Which of the crystals that contain niobium has the desired density?

Among 13 crystals that contain niobium, the search is for a crystal with a density of 8.5 g/cm³, allowing 0.2 g/cm³. Each candidate's density is computed in turn with PBEsol in Quantum ESPRESSO. As a guide, the following table gives the mean atomic mass of each crystal, already known.

```
candidate    structure  mean atomic mass (u)
TaNb4N5           C2/m                  62.3
NbCo2Mo           P4mm                  76.7
TaNbAl6         P4/mmm                  54.5
ZrTa3Nb2Sn2       Pmm2                 132.2
TaNb2C3           Immm                  67.1
TaNbAl2O8           P2                  38.0
HfNbAlC           P3m1                  77.6
ZrNb3             Cmmm                  92.5
NbH2          fluorite                  31.6
Nb2S5             Pmm2                  49.4
TaNb2C3           Cmmm                  67.1
NbAg3TeS3          R3m                  80.0
Li2NbAsO6           R3                  27.8
```

Earlier results for crystals that contain niobium show that those with a higher mean atomic mass mostly also have a higher density, and this guides the choice among the candidates.

Beginning with NbH2, the density is found to be 6.9 g/cm³.

The result falls short of the target, and the search turns to a higher mean atomic mass. The choice is Nb2S5, at 49.4 u, which yields 3.7 g/cm³.

Despite its mean atomic mass, Nb2S5 leaves the value further from the target than before. The guide is imperfect, and the search goes on from here. Since the value is too low, the next candidate should have a higher mean atomic mass. ZrNb3, with 92.5 u, gives 8.3 g/cm³.

That matches the target of 8.5 g/cm³, so this crystal is the one being looked for.